Searching crystals that contain sulfur for a given band gap

The runs below search 13 crystals that contain sulfur for one whose band gap is 1.10 eV, allowing 0.09 eV either way. Each run covers one candidate and uses r2SCAN in VASP 6.6.1.

The following table collects the formation energy of the candidates, as found in earlier calculations.

```
candidate,formation energy (eV/atom)
Cd3Te2S (P31m),-0.611
Na2GeS3 (Cmc2_1),-0.990
Mg4TeS3 (Cm),-1.461
ZnHgS2 (R3m),-0.550
Ge6Te2Se3S (C2/m),-0.065
Ga2Cu2Te3S (Pc),-0.403
BaHfS3 (P3m1),-1.800
GaAgHg2S4 (I-42m),-0.414
Hf2Sn2TeSe4S3 (P1),-0.774
Be3HgSe2S2 (Pmm2),-0.795
Na4ZnCdS4 (I222),-1.122
TiSeS (I2_12_12_1),-1.148
Rb4MoS4 (P-43m),-1.093
```

Among crystals that contain sulfur, earlier results suggest that the band gap mostly falls as the formation energy rises. The search uses this to choose the next candidate. Ga2Cu2Te3S is calculated first, with a result of 0.37 eV. To bring the result up, the search picks a crystal with a lower formation energy: Hf2Sn2TeSe4S3 (-0.774 eV/atom). It gives 1.09 eV. This crystal fits the search, and no further candidates are needed.